The task is to locate the strain along [11-20] under uniaxial stress for which the band gap of Ba2SrTi3O9 (P-3m1) equals 1.718 eV, with a tolerance of 0.004 eV. All runs use PBE in Quantum ESPRESSO. Because the runs were restricted to -3, -2, -1 and 0 %, intermediate settings are not considered here.

Starting at 0 %, the calculation returns 1.768 eV. Because the opening run at the extreme end of the range already produced a value above the target, the search could move in one direction only. At -2 % the result was 1.717 eV. With this value inside the tolerance, no further runs are needed. By interpolation between the runs, the value of exactly 1.718 eV corresponds to about -1.96 %.